To determine the biaxial strain in the (0001) plane at which LaAl2BiO6 (R32) attains a minimum direct gap of 2.582 eV, within 0.010 eV, a series of LDA calculations was carried out in VASP. The underlying structures are those obtained from an earlier relaxation with r2SCAN. Only the settings -1, 0, +1 and +2 % can be examined, as the runs are restricted to these values.

A first run at 0 % produces 2.767 eV.

To learn how the value responds, a second run at −1 % follows the first, too high, result. It gives 2.853 eV.

A straight line through the last two results reaches the target at about +2.2 %. The nearest available setting is +2 %, which gives 2.585 eV.

That result falls within the tolerance, which brought the search to an end.